At what strain along [111] under uniaxial stress does the band gap of BaZrO3 (cubic perovskite) reach 4.80 eV, to within 0.01 eV? We answer this with calculations using G0W0@LDA in ABINIT 10.8.3. We did not relax the structures with the same method: that step had already been done with LDA. The choice is restricted to 0, +0.8, +1.6 and +2.4 %, since these are the only settings at which a run can be made.

We begin at +0.8 % and obtain 4.87 eV. We are above the target, and one run cannot show the way. A second run, at +1.6 %, gives 4.82 eV. The result has moved towards the target without reaching it, so we go further, to +2.4 %, and find 4.76 eV. Here the search cannot succeed. The target of 4.80 eV falls between the results for the adjacent settings +1.6 % and +2.4 %, and neither is within the tolerance. The nearer result belongs to +1.6 % and is 4.82 eV. A straight-line estimate puts the target at about +1.87 %.